# Worked example: which of the crystals of two elements has the wanted maximum instantaneous d-shell moment

Problem: which of 12 crystals of two elements has a maximum instantaneous d-shell moment of 2.55 μB, within 0.05 μB? We calculate the maximum instantaneous d-shell moment one candidate at a time, with PBEsol+DMFT in w2dynamics. Before these calculations, all structures had been relaxed with r2SCAN. The DMFT results are for the paramagnetic state at 600 K.

Earlier calculations provide one number per candidate, the maximum lasting d-shell moment. The table shows them.

```
candidate,max. lasting moment of a d shell (μB)
Al8Co (I4/mmm),0.18
CuS (P6_3mc),0.03
Mn3Si (Fm-3m),2.24
Cr2Al (I4/mmm),0.28
VPt (Pmma),0.49
Co5W (Amm2),0.62
Cr2C (I4/mcm),0.22
NbIr (P4/mmm),0.10
NbN (I4_1md),0.00
CoSn2 (I4/mcm),0.18
Cu8Ru (I4/mmm),0.43
In2Co (P4/mmm),0.21
```

Among crystals of two elements, a larger maximum lasting d-shell moment mostly goes with a larger maximum instantaneous d-shell moment. This is known from earlier results. It helps us choose the next candidate.

Step 1: calculate CoSn2. The result is 1.39 μB. That value is too low. A larger maximum lasting d-shell moment should help, so we try Co5W (0.62 μB). The result is 1.60 μB. We are below the target. We therefore move to a larger maximum lasting d-shell moment. The candidate Mn3Si has 2.24 μB and gives 2.71 μB. The results so far, together with the rule that guided the search, place the wanted crystal at a maximum lasting d-shell moment between 0.62 μB and 2.24 μB. None of the untried candidates has a maximum lasting d-shell moment in that range. The closest result was that of Mn3Si, at 2.71 μB. The search therefore ends here without a match.